Screening crystals of space group P2_1/m that contain silicon by lattice parameter b

The task is to identify which of 13 crystals of space group P2_1/m that contain silicon has a lattice parameter b within 0.0400 Å of 3.5737 Å, calculating the lattice parameter b with PET-OMAD-S in UPET 0.3.1 for one candidate at a time.

The mean atomic mass of each candidate, known beforehand, is listed here.

\begin{tabular}{lr}
\hline
candidate & mean atomic mass (u) \\
\hline
Ge2SiN4 & 33 \\
Pd2SiGe & 78 \\
Si2GeP4 & 36 \\
ZrTaSi2 & 82 \\
Ni2SiGe & 55 \\
HfSi2N4 & 42 \\
SiGe2Sb4 & 94 \\
HfTi3Si4 & 54 \\
Si2GeSb4 & 88 \\
TiIrSi2 & 74 \\
Pt2SiGe & 123 \\
CoPdSi2 & 55 \\
SiGe2P4 & 42 \\
\hline
\end{tabular}

Earlier results for crystals of space group P2_1/m that contain silicon show that those with a higher mean atomic mass mostly have a larger lattice parameter b. This guides the choice of candidates.

The first candidate is Ge2SiN4, with a lattice parameter b of 3.0243 Å. To bring the value up, TiIrSi2 is chosen for its higher mean atomic mass of 74 u. It yields 3.9500 Å. That is too high, so a crystal with a lower mean atomic mass comes next: SiGe2P4, with a mean atomic mass of 42 u. It gives 3.6876 Å. To bring the value down, Si2GeP4 is chosen for its lower mean atomic mass of 36 u. It yields 3.6708 Å. With four runs completed, the results and the guiding rule narrow the mean atomic mass of the wanted crystal to the range from 33 u to 36 u. The candidate list contains no untried crystal in this range, so the search ends here. The nearest result was 3.6708 Å, for Si2GeP4.